### Finding a chosen elastic constant C11 among crystals of space group R-3

Here the question is which of 13 crystals of space group R-3 gives an elastic constant C11 of 180.8 GPa. A deviation of 8.0 GPa is allowed. The elastic constant C11 is calculated candidate by candidate, using SevenNet-l3i5 in SevenNet. The table below shows the formation energy for each candidate. These values come from earlier calculations.

```
candidate      formation energy (eV/atom)
Lu2ScAlO6                         −3.3949
La2ZrPbO6                         −2.8702
Y2ScAlO6                          −3.3570
La2ScAlO6                         −3.3995
Na2Ca6BiSbO12                     −2.2596
Li8GeO6                           −1.8591
La2YAlO6                          −3.3192
Zr3Hf3AlPb                        −0.1818
Lu3GaO6                           −3.2264
Li2TaNbSe6                        −0.7761
CuGeO3                            −1.1141
ScAl3O6                           −3.0373
In2CdSiO6                         −1.6844
```

The choice is guided by earlier results. In crystals of space group R-3, the formation energy and the elastic constant C11 mostly move in opposite directions. A higher formation energy points to a lower elastic constant C11. The first calculation is for Zr3Hf3AlPb. It gives an elastic constant C11 of 130.9 GPa. This lies below the target. A lower formation energy should help. Li2TaNbSe6 is taken next, with a formation energy of −0.7761 eV/atom. The result is 69.5 GPa. The result for Li2TaNbSe6 moved away from the target. This goes against the rule of thumb. So the formation energy is not all that counts. The search goes on. Because the last result falls short of the target, Na2Ca6BiSbO12 is taken next for its lower formation energy of −2.2596 eV/atom. Its result is 120.7 GPa. That is too low. So the next crystal should have a lower formation energy. The choice is ScAl3O6, with a formation energy of −3.0373 eV/atom. It gives 391.6 GPa. Too high. The next candidate needs a higher formation energy. That is La2ZrPbO6, at −2.8702 eV/atom. Its result is 175.4 GPa. This is the crystal we were looking for.